### Which of the crystals that contain platinum has the wanted band gap

This search goes through 10 crystals that contain platinum for a band gap of 1.019 eV, within 0.100 eV. G0W0@PBEsol calculations in VASP 6.6.1 treat one candidate at a time. All geometries come from an earlier relaxation with PBE. The mean atomic mass of each candidate is already known:

```
candidate      structure  mean atomic mass (u)
Cs2PtC2            P-3m1                  97.0
PtO2                Pnnm                  75.7
Cs2PtBr6           Fm-3m                 104.5
K2PtCl4           P4/mmm                  59.3
Zr2NiPtSn2           R3m                 112.3
TiPtSi      half-Heusler                  90.3
Ti2NiPtSn2           R3m                  97.8
K2PtC2             P-3m1                  59.5
Hf2NiPtSn2           R3m                 141.4
K2PtBr6            Fm-3m                  83.6
```

In earlier results for crystals that contain platinum, mean atomic mass and band gap mostly move in opposite directions. A candidate with a higher mean atomic mass is therefore expected to have a smaller band gap.

1. Starting with Hf2NiPtSn2 gives 0.866 eV.
2. That is too low, so the next candidate has a lower mean atomic mass: Zr2NiPtSn2, at 112.3 u. It gives 0.936 eV.

That matches 1.019 eV within the tolerance. The search stops after two runs.